# Search over pressure for a wanted maximum zone-centre phonon frequency without LO shift of InP (zinc blende)

This workflow looks for the pressure that brings the maximum zone-centre phonon frequency without LO shift of InP (zinc blende) to 300 cm⁻¹, allowing a deviation of 2 cm⁻¹, and answers the question with PBEsol calculations in Quantum ESPRESSO 7.5. The available settings are 0, 2, 4 and 6 GPa, and runs at any other setting are not possible.

A first calculation at 2 GPa yields 307 cm⁻¹. This is too high, and a single run does not show which way the setting should move, so a second run follows at 6 GPa. It gives 327 cm⁻¹.

A straight line through the last two runs reaches the target at about 0.6 GPa. The nearest available setting is 0 GPa, which gives 296 cm⁻¹. The settings 0 GPa and 2 GPa are neighbours among those available, and the target of 300 cm⁻¹ lies between their results, yet neither result falls within the tolerance. The closest is 0 GPa, with 296 cm⁻¹. A straight line between the two results reaches the target at about 0.7 GPa.